We look for the biaxial strain in the (110) plane at which GaBi (zinc blende) has a mean nearest-neighbour distance of 2.83 Å, within 0.01 Å, using RPBE in SIESTA 5.4.2. Runs are possible only at the following settings: -3, -2, -1 and 0 %.

Starting at -2 %, we get 2.81 Å. So far the result is too low, and stretching a crystal usually moves its atoms apart. That points to 0 % as the next setting. It gives 2.85 Å. A straight line through the last two runs reaches the target at about -1.0 %. The nearest available setting is -1 %, which gives 2.83 Å. The result lies within the tolerance, and the search is done after three runs.

All of the runs mentioned so far are collected below in the order they were made.

\begin{tabular}{lr}
\hline
strain (\%) & mean nearest-neighbour distance (Å) \\
\hline
-2 & 2.81 \\
0 & 2.85 \\
-1 & 2.83 \\
\hline
\end{tabular}